# Tuning the volume per atom of Ti2N (rutile) by biaxial strain in the (110) plane

For Ti2N (rutile), we look for the biaxial strain in the (110) plane that gives a volume per atom of 12.405 Å³, accepting a deviation of 0.010 Å³. The runs are done with tblite 0.8.0 at the GFN1-xTB level. No settings other than -1.2, 0, +1.2 and +2.4 % can be used for a run.

The first run, at -1.2 %, gives 12.228 Å³.

Known from physics: stretching a crystal usually gives it more volume. With the current value too low, the search moves to +1.2 % and obtains 12.406 Å³. Since this value is within the tolerance, we stop here, after two runs.